The question is which of 9 crystals that contain selenium reaches a Debye temperature of 175.44 K, to within 4.00 K. Each candidate is calculated separately with RPBE, using SIESTA 5.4.2.

The following table shows each candidate with its known mean atomic mass.

| candidate | mean atomic mass (u) |
|---|---|
| CdSe (zinc blende) | 96 |
| CdHgSeS (P3m1) | 106 |
| Mg2SeS (P-4m2) | 40 |
| MgHgTeSe (R3m) | 108 |
| Zn2SeS (P-4m2) | 60 |
| Cd2SeS (P-4m2) | 84 |
| Mg2Zn3Cd2Se7 (R3m) | 73 |
| CdPb2Se3 (P-3m1) | 127 |
| BeCdSeS (P3m1) | 58 |

Among crystals that contain selenium, a higher mean atomic mass mostly goes with a lower Debye temperature, as earlier results show. We use this to choose among the candidates.

First, MgHgTeSe is calculated. The result is a Debye temperature of 155.31 K. The result is below the target. The next choice is a crystal with a lower mean atomic mass: CdSe, at 96 u. It gives 175.20 K. This crystal meets the target of 175.44 K within the tolerance. The search ends here, after two runs.